Using LDA in VASP, we searched for the pressure at which the lattice parameter b of TaVO5 (Pm) came to 3.5781 Å, within 0.0050 Å. The only settings at which runs could be carried out were 0, 3, 6 and 9 GPa.

At 0 GPa, the first calculation gave 3.6046 Å. At this point the value was too high. From physics, pressure usually shortens the lattice parameters. Following this, 3 GPa was run next and gave 3.5757 Å. This met the target of 3.5781 Å within the tolerance, so the search was complete. From an interpolation between the runs, exactly 3.5781 Å would be reached at about 2.75 GPa.